# Finding the share of Tl replaced by Cd that gives InTl (R-3m) a chosen lattice parameter c

The task here is to find the share of Tl replaced by Cd that brings the lattice parameter c of InTl (R-3m) to 16.3929 Å, with a tolerance of 0.0070 Å. The answer comes from calculations with PET-OMAD-S using UPET. Calculations are available only at the following settings: 0, 6.25, 12.5 and 25 %.

At 12.5 %, the first calculation gives 16.4150 Å.

Too high, then. One result alone does not show the direction, so the next run is at 6.25 %. The result is 16.4692 Å.

Moving in that direction made things worse, so we try 25 % on the opposite side and obtain 16.3782 Å.

Since 12.5 % and 25 % are adjacent settings and their results bracket 16.3929 Å without either being close enough, no setting satisfies the target. The best we can do is 25 %, which gives 16.3782 Å. A straight line through the two results crosses the target near 20.0 %.